The aim was to find the strain along [010] under uniaxial stress at which the band gap of SiGeO4 (Cmmm) reached 4.98 eV within 0.01 eV. This was determined from G0W0@PBEsol calculations in VASP. These calculations were performed on structures previously relaxed with PBE. The grid of settings comprised 0, +1, +2 and +3 % only.

The initial setting was 0 %, giving 5.08 eV. A value that was too high came from the first run, which used an extreme setting. The remaining settings all lay on one side, so +2 % was taken next, with a result of 4.87 eV. From the last two points, a linear estimate put the target at roughly +1.0 %. The closest setting, +1 %, was used next and gave 4.97 eV. This lay close enough to the target of 4.98 eV, and the search stopped after three runs.